Using SevenNet-l3i5 in SevenNet, we look for the share of Hf replaced by Zr at which ScHf4AlN2 (P-6m2) reaches a lattice parameter c of 14.80 Å, allowing 0.01 Å either way. Runs can only be done at the following settings: 0, 25, 50, 75 and 100 %.

The first run, at 100 %, gives 14.99 Å. With the first run at one end of the range and its value too high, the remaining choices all lie on one side. Running 75 % gives 14.95 Å. Going further in the same direction, the run at 50 % gives 14.87 Å. A linear estimate from the last two runs gives about 28 %. The nearest setting we can use is 25 %, and it gives 14.80 Å. That lands within the tolerance, so we are done after four runs.